## Mean nearest-neighbour distance of crystals that contain selenium: search for a target value

Calculations with SevenNet-0 in SevenNet 0.13.0 determine the mean nearest-neighbour distance of 9 crystals that contain selenium, one at a time, until one comes to 1.224 Å, within 0.050 Å.

Below, each candidate is listed with its known mean atomic mass.

| candidate | structure | mean atomic mass (u) |
|---|---|---|
| Hg2TeSe | P3m1 | 151.9 |
| Mg4Se3S | P-43m | 45.8 |
| Li2SeC2SN2 | Pm | 22.1 |
| AlAgSe2 | R3m | 73.2 |
| ScBiSb2Te4Se2 | Pm | 116.6 |
| Na2YSe2F | Cmmm | 52.0 |
| CdPbSeS | R3m | 107.7 |
| Eu2ZnSe3 | I4/mmm | 101.0 |
| NaH6SeO6F | R3 | 14.9 |

For crystals that contain selenium, earlier results link the mean atomic mass to the mean nearest-neighbour distance: where the mean atomic mass is higher, the mean nearest-neighbour distance is mostly larger. The choice of candidates follows this. For AlAgSe2, the first candidate, the mean nearest-neighbour distance comes out as 2.441 Å. Too high, so the search moves to a lower mean atomic mass. NaH6SeO6F, with 14.9 u, gives 1.190 Å. The crystal matches the target of 1.224 Å. The search ends after two runs.